## Selecting a crystal from crystals of space group Pm-3n by its transverse speed of sound

In this protocol the transverse speed of sound of 13 crystals of space group Pm-3n is calculated one crystal after the other with PET-OMat-S in UPET 0.3.1 until one of them reaches 2.912 km/s within 0.060 km/s.

Values of the mean nearest-neighbour distance from earlier calculations are available for all candidates and are listed below.

```
candidate,mean nearest-neighbour distance (Å)
Hf3Ge,2.80
Nb3Ge,2.66
Cr3Si,2.32
Nb3Si,2.64
Nb3Sb,2.74
Nb3Co,2.62
Mn3Ge,2.34
Nb3Bi,2.78
Mo3Ge,2.55
AlMo3,2.55
PtMo3,2.58
Nb3Al,2.68
Ta3Ga,2.68
```

Earlier results for crystals of space group Pm-3n show that those with a larger mean nearest-neighbour distance mostly have a lower transverse speed of sound, and this guides the choice of the next candidate.

1. As the first candidate we take Nb3Co. Its transverse speed of sound comes out at 3.118 km/s.
2. This is too high, so the next candidate should have a larger mean nearest-neighbour distance. We choose Nb3Ge, whose mean nearest-neighbour distance is 2.66 Å, and obtain 2.727 km/s.
3. By a straight line through the last two results, the target lies near a mean nearest-neighbour distance of 2.64 Å. Nb3Si comes closest among the rest (2.64 Å) and gives 2.771 km/s.

With the target set at 2.912 km/s, the computed values and the rule behind the search indicate that the crystal sought should have a mean nearest-neighbour distance somewhere between 2.62 Å and 2.64 Å. None of the untried candidates lies in that range, so the search ends after three runs. The result that came nearest was 2.771 km/s, obtained for Nb3Si.